Which of the crystals of three elements comes closest to the target minimum direct gap

Our aim was to identify, among 10 crystals of three elements, a crystal with a minimum direct gap of 2.11 eV to within 0.09 eV. Each candidate's minimum direct gap was calculated in turn with PBEsol in GPAW. Previous calculations provide the mean nearest-neighbour distance for all candidates, which are summarised in the table that follows.

```
candidate         structure  mean nearest-neighbour distance (Å)
SrLiAs                P-6m2                                 2.79
KHgF3      cubic perovskite                                 2.45
Na2Ge2Se5              Cmcm                                 2.49
Ga2CdS4                Cccm                                 2.38
LaLuO3                P-3m1                                 2.30
MgCd3Te4              P-4m2                                 2.79
ZnCd2S3                Imm2                                 2.39
LiInSe2               I-42d                                 2.55
BaInAs                 P3m1                                 2.96
CdTiO3                  R3c                                 1.94
```

Within crystals of three elements, earlier results show the mean nearest-neighbour distance and the minimum direct gap moving in opposite directions for the most part, with a larger mean nearest-neighbour distance mostly meaning a smaller minimum direct gap, and this informed the order of the search.

Our starting point was Na2Ge2Se5, for which the calculation gave 1.60 eV. Since the value lay below the target, the next candidate was LaLuO3, which has a smaller mean nearest-neighbour distance of 2.30 Å, and its calculation returned 3.95 eV. A straight line through the last two results puts the target at a mean nearest-neighbour distance of about 2.45 Å. Of the remaining candidates, KHgF3 comes nearest with 2.45 Å, and it gave 3.13 eV. After three runs, the search closes without finding the crystal it was looking for. The rule behind the search, applied to the results so far, calls for a mean nearest-neighbour distance between 2.45 Å and 2.49 Å, but no candidate that remains untried lies within those bounds. Of the crystals computed, Na2Ge2Se5 came closest, with 1.60 eV.